### Tuning the maximum zone-centre phonon frequency without LO shift of GeSe (single layer) by biaxial strain in its plane

Search over biaxial strain in its plane for GeSe (single layer). Target maximum zone-centre phonon frequency without LO shift: 231.93 cm⁻¹ within 0.50 cm⁻¹. Each run is a PBEsol calculation in VASP. The choice is limited to -2, -1, 0, +1 and +2 %. Runs at other settings are not possible.

Run 1, at +1 %: 237.72 cm⁻¹. This is too high. One run does not show which way to go, so a second run is made at -1 %. It gives 232.27 cm⁻¹. The target was 231.93 cm⁻¹. This result is within the tolerance. No further runs are needed.